### Searching crystals of three elements for a chosen density of states near the Fermi level

We look for a crystal among 14 crystals of three elements whose density of states near the Fermi level is 0.636 states/eV per atom, within 0.020 states/eV per atom. The density of states near the Fermi level is calculated with optB88-vdW, using Quantum ESPRESSO, for one candidate after the other. Note the two steps: the structures were relaxed with rev-vdW-DF2, and the properties were calculated afterwards with a different method.

We already have the mean atomic mass for all candidates, as listed below.

| candidate | structure | mean atomic mass (u) |
|---|---|---|
| SiTe3S | Cm | 89 |
| GeTe3S | Cm | 97 |
| GeSb2Te4 | R-3m | 118 |
| GePb2C2 | R3m | 102 |
| NaAl2As2 | R-3m | 45 |
| TiPtSe4 | P-3m1 | 93 |
| BSbAs2 | P-3m1 | 71 |
| SiPb2C | Pmm2 | 114 |
| MoPI | P-6m2 | 85 |
| BSbP2 | P-3m1 | 49 |
| ReMoTe4 | P-6m2 | 132 |
| Si2GeC2 | R3m | 31 |
| ReMoS4 | P-6m2 | 68 |
| Si4GeC5 | R3m | 25 |

The choice of candidate is guided by earlier results for crystals of three elements, in which a higher mean atomic mass mostly came with a higher density of states near the Fermi level.

For GeSb2Te4, the first candidate, the calculated density of states near the Fermi level is 0.297 states/eV per atom. The value falls short of the target, so we go to a higher mean atomic mass. For ReMoTe4 (mean atomic mass 132 u), the result is 0.648 states/eV per atom. Since this is close enough to 0.636 states/eV per atom, we have found the crystal and stop here after two runs.